At which strain along [001] under uniaxial stress does the transverse strain of ZrRuP (Pnma) reach -0.15 %, within 0.03 %? Calculations with PBEsol in the unnamed code answer this. Runs could be performed at -1, -0.5, +0.5 and +1 % and at no other settings.

The first run, at +1 %, gives -0.30 %. Here the value was too low, and a crystal that is stretched in one direction usually shrinks across it. The next setting chosen on that basis was -0.5 %, giving 0.15 %. By a linear estimate from the last two runs, the target lies at about +0.50 %. At +0.5 %, the nearest setting available, the value is -0.15 %. That result is within the tolerance, and no further runs were needed.

Below, each of the runs described in this section is listed in the order in which it was made.

```
strain (%)  transverse strain (%)
1                           -0.30
-0.5                         0.15
0.5                         -0.15
```